**Biaxial strain in the (100) plane required for a target density in In2Ge2O7 (C2/m)**

To find the biaxial strain in the (100) plane giving In2Ge2O7 (C2/m) a density of 5.79 g/cm³ (tolerance 0.01 g/cm³), a series of PBEsol calculations was run in VASP. Calculations are available only at the following settings: -3.6, -2.4, -1.2 and 0 %.

The first run, at 0 %, gives 5.64 g/cm³. So far the value is too low. It is known that stretching a crystal usually lowers its density. The next setting is therefore -1.2 %, which gives 5.71 g/cm³. A straight line through the last two points meets the target at about -2.6 %, so the next run is at -2.4 %, the nearest available setting. It gives 5.79 g/cm³. This meets the target of 5.79 g/cm³ within the tolerance, and the search stops here.